Which of the crystals of two elements has the wanted density

We look for a crystal among 9 crystals of two elements with a density of 12.84 g/cm³. A result within 0.40 g/cm³ counts. Each candidate is calculated on its own with WC in ABINIT. We already know the mean atomic mass for all candidates. The table shows these values.

| candidate | mean atomic mass (u) |
|---|---|
| AlAs (NiAs type) | 51 |
| HfN (NiAs type) | 96 |
| AlPt (CsCl type) | 111 |
| MgAl (WC type) | 26 |
| YSi2 (P6/mmm) | 48 |
| MgS (rock salt) | 28 |
| LiI (wurtzite) | 67 |
| Rb2Te (antifluorite) | 100 |
| LiBr (wurtzite) | 43 |

The choice was guided by earlier results for crystals of two elements. In that group, those with a higher mean atomic mass mostly have a higher density.

1. First we calculate LiBr. It gives 2.92 g/cm³.
2. That value is too low. We move to a higher mean atomic mass and take AlPt, whose mean atomic mass is 111 u. The result is 12.78 g/cm³.

The value is close enough to 12.84 g/cm³. This crystal is the answer.